Picking a crystal from crystals that contain hydrogen by its bulk modulus

Which of 15 crystals that contain hydrogen has a bulk modulus of 113.87 GPa, within 7.00 GPa? To find out, the bulk modulus is calculated with MACE-MPA-0 in MACE 0.3.16, one candidate at a time.

Each candidate's volume per atom has been calculated before, and those values are collected below.

| candidate | structure | volume per atom (Å³) |
|---|---|---|
| Na2PtH4 | I4/mmm | 13.45 |
| CsRbH2 | R-3m | 29.45 |
| TiMoH | Cm | 11.63 |
| TiCdH2O4 | Pm | 9.99 |
| Zn4AsPH2O10 | P1 | 11.85 |
| ZrTiFe2H2 | Amm2 | 10.39 |
| NbH2 | fluorite | 7.86 |
| SrCa3As2H2 | Fmmm | 23.03 |
| Sr8Sb4H2O | I4/mmm | 29.05 |
| TaNbH2O6 | C2/c | 13.21 |
| Ca2MgNi3H9 | P-3m1 | 8.42 |
| NiH | rock salt | 6.47 |
| Ca4AlGa3Si4H4 | P3m1 | 16.97 |
| CeLu2H9 | P-3m1 | 8.36 |
| CsH | rock salt | 31.96 |

Earlier results for crystals that contain hydrogen offer a useful guide: among them, a larger volume per atom mostly goes with a lower bulk modulus. That pattern shapes the choice of which candidate to try.

1. The first candidate is Ca2MgNi3H9, and its bulk modulus comes out at 94.26 GPa.
2. Since the value is below the target, the search moves to a crystal with a smaller volume per atom, namely NiH (6.47 Å³), which gives 190.88 GPa.
3. Following a straight line through the last two points leads to a volume per atom of about 8.02 Å³. The best match left is NbH2, with 7.86 Å³, and the calculation returns 231.03 GPa.
4. NbH2 breaks the rule of thumb by moving away from the target, so more than the volume per atom must be at work. The search continues nonetheless. Since the value is above the target, the search moves to a crystal with a larger volume per atom, namely CeLu2H9 (8.36 Å³), which gives 111.36 GPa.

The result sits close enough to the target to settle the matter, and the search ends with this crystal after four runs.